A target band gap among crystals of space group R-3c

We're looking through 11 crystals of space group R-3c for a band gap of 1.221 eV, with a tolerance of 0.200 eV. The band gap of each candidate is calculated with SCAN in VASP as we go.

We can write down the volume per atom for each candidate, since earlier calculations already give it:

| candidate | volume per atom (Å³) |
|---|---|
| Ga2O3 | 9.676 |
| Al2O3 | 8.440 |
| In2O3 | 12.739 |
| ZrHgS3 | 22.618 |
| ZrCdS3 | 22.452 |
| LuScO3 | 13.312 |
| LaScO3 | 13.288 |
| LaLuO3 | 14.702 |
| LaAlO3 | 10.841 |
| YAlO3 | 10.039 |
| ZnCO3 | 9.257 |

Here is what guides the choice: among crystals of space group R-3c, a larger volume per atom mostly goes with a smaller band gap, going by earlier results.

The first candidate is Al2O3, and it gives 7.191 eV. The result exceeds the target, and the search turns to a larger volume per atom. The choice is ZrHgS3, at 22.618 Å³, which yields 0.934 eV. A linear estimate from the last two results suggests a volume per atom of roughly 21.968 Å³. The nearest remaining candidate is ZrCdS3, with 22.452 Å³, and it gives 1.360 eV. So the search is over, since this crystal is the one being looked for.